The mean nearest-neighbour distance of BeCdTeSe (P3m1) should come to 2.421 Å, give or take 0.002 Å. We vary the share of Cd replaced by Zn and compute the mean nearest-neighbour distance with MACE-MPA-0 in MACE. Calculations exist for 0, 33.3, 66.7 and 100 % and for no other settings.

We start at 100 %. The result is 2.374 Å. After a first run at the end of the range that came out too low, only one direction is left. 33.3 % gives 2.406 Å. A straight line through the last two runs reaches the target near 2 %. The closest available setting is 0 %, which gives 2.420 Å. This is within the tolerance, so the search ends.

Below is the full list of runs, in the order they were made.

| share replaced (%) | mean nearest-neighbour distance (Å) |
|---|---|
| 100 | 2.374 |
| 33.3 | 2.406 |
| 0 | 2.420 |